The task is to determine the biaxial strain in the (010) plane that brings the band gap of Ge2TeSe (Pmn2_1) to 1.075 eV within 0.030 eV. All runs use HSE06 in PySCF. The crystal structures were relaxed beforehand with a different method, r2SCAN+rVV10. The accessible settings are limited to -1.2, 0, +1.2 and +2.4 %.

Starting at 0 %, the calculation gives 0.842 eV.

This is below the target. One run does not show which direction to go, so a second run is made at -1.2 %. It gives 0.598 eV.

The last two runs, joined by a straight line, give an estimate of about +1.1 %. The next run is at +1.2 %, the nearest setting available, and gives 1.095 eV.

This is within tolerance of the target, and the search ends.